At which share of Hg replaced by Pb does HgS (zinc blende) have a lattice parameter a of 5.9744 Å? Tolerance 0.0040 Å. Runs use r2SCAN in VASP 6.6.1. The available settings are 0, 3.7, 6.25 and 12.5 %. Nothing in between can be run.

At 12.5 % the value is 6.0175 Å.

The first run used the setting at one end of the range. Its value was too high. Only settings on one side are left, so 3.7 % is next. It gives 5.9614 Å.

By a straight line through the last two points, the target lies at about 5.7 %. The run at 6.25 %, the closest setting available, gives 5.9745 Å.

That is within the tolerance. We stop here.